# Finding the strain along [010] under uniaxial stress at which TiAl2CoNi2 (Amm2) has a desired transverse strain

Calculations with MACE-MPA-0 in MACE were used to locate the strain along [010] under uniaxial stress at which the transverse strain of TiAl2CoNi2 (Amm2) came to 0.686 %, within 0.060 %. Only the settings -1.6, -0.8, +0.8 and +1.6 % were available for the calculations.

We started at -0.8 % and obtained 0.314 %.

The value obtained so far was too low. Since a crystal that is stretched in one direction usually shrinks across it, the search moved to -1.6 %, which gave 0.668 %. The result was accordingly accepted as matching the target of 0.686 %, and the search was stopped.